**Setting the lattice parameter a of Ga3InSb2AsP (Cm) through the share of Ga replaced by Al**

For Ga3InSb2AsP (Cm), we look for the share of Ga replaced by Al giving a lattice parameter a of 14.126 Å, accepting results within 0.004 Å. The calculations use SevenNet-l3i5 in SevenNet. The permitted settings are fixed at 0, 33.3, 66.7 and 100 %, and no other values can be requested.

The search begins with a run at 33.3 %. The result is 14.144 Å. The result exceeds the target. To establish the direction, a further run is made at 66.7 %, returning 14.198 Å.

Since the result moved away from the target, 0 %, on the opposite side, is tried next and gives 14.129 Å. That is within the tolerance of the target value, and no further runs are needed.